Let's find which strain along [010] under uniaxial stress brings the uniaxial stress of Sr2MnO3 (Immm) to 1.82 GPa, within 0.20 GPa. The calculations use PBEsol in the unnamed plane-wave code. We can only run the calculation at a fixed set of settings, namely -1, -0.5, +0.5 and +1 %.

Our first setting is -1 %, and it gives -2.20 GPa.

The value so far is too low. We know that more stretching needs more tensile stress, so the next setting should lie on the side that corrects this. That points to -0.5 %, which gives -1.06 GPa.

That step went the right way, but not far enough, so we go further, to +0.5 %. It gives 1.02 GPa.

If we draw a straight line through the last two runs, it reaches the target at about +0.88 %. The nearest setting we can use is +1 %, and that gives 1.96 GPa.

This result is within the tolerance, which ends the search.

To keep track, the table below lists every run so far in the order it was carried out.

\begin{tabular}{lr}
\hline
strain (\%) & uniaxial stress (GPa) \\
\hline
-1 & -2.20 \\
-0.5 & -1.06 \\
0.5 & 1.02 \\
1 & 1.96 \\
\hline
\end{tabular}